## Finding a crystal of the desired band gap among crystals of four elements

The question was which of 10 crystals of four elements had a band gap of 0.961 eV, within 0.100 eV. The band gap was calculated with AM05 in Quantum ESPRESSO 7.5, one candidate at a time. Before these calculations, the structures had been relaxed with a different method, PBEsol.

For every candidate, the mean atomic mass had been known beforehand. The values are given below.

```json
[
  {"candidate": "ScGaInN3", "structure": "Pm", "mean atomic mass (u)": 45},
  {"candidate": "Zr2HfNb2N5", "structure": "R3m", "mean atomic mass (u)": 62},
  {"candidate": "YScInN3", "structure": "Cm", "mean atomic mass (u)": 48},
  {"candidate": "Sc3GaIn2N6", "structure": "Cm", "mean atomic mass (u)": 43},
  {"candidate": "Mg2SiSnN4", "structure": "I-4", "mean atomic mass (u)": 31},
  {"candidate": "YSc2Al3N6", "structure": "Cm", "mean atomic mass (u)": 29},
  {"candidate": "La2ScAlO6", "structure": "P4/mmm", "mean atomic mass (u)": 45},
  {"candidate": "KNaNb2Se6", "structure": "Pmm2", "mean atomic mass (u)": 72},
  {"candidate": "Cs2GaAuCl6", "structure": "Fm-3m", "mean atomic mass (u)": 75},
  {"candidate": "Li2HSeCl", "structure": "Imma", "mean atomic mass (u)": 26}
]
```

Previous results had indicated that, among crystals of four elements, a higher mean atomic mass usually meant a smaller band gap, and candidates were chosen with this in view.

The first crystal calculated was Sc3GaIn2N6. Its band gap came out at 1.676 eV. The result exceeded the target, and a candidate with a higher mean atomic mass was chosen, YScInN3 at 48 u. This gave 0.905 eV. This result met the target of 0.961 eV within the tolerance, so the crystal sought had been identified after two runs.